Using Stillinger-Weber in LAMMPS, we calculate the density of Zn2SeS (R3m) at several values of the share of Zn replaced by Cd until it reaches 4.7 g/cm³, within 0.1 g/cm³. Here the available settings are 0, 25, 50 and 75 %, and results exist for no others.

We begin at 25 % and obtain 4.9 g/cm³. That lies above the target. To learn which way to move, we add a run at 50 %, which gives 5.1 g/cm³. This moved away from the target, so we turn round and try 0 %, on the other side, obtaining 4.7 g/cm³. Since this lies within the tolerance of the target value, we stop here, having made three runs in total.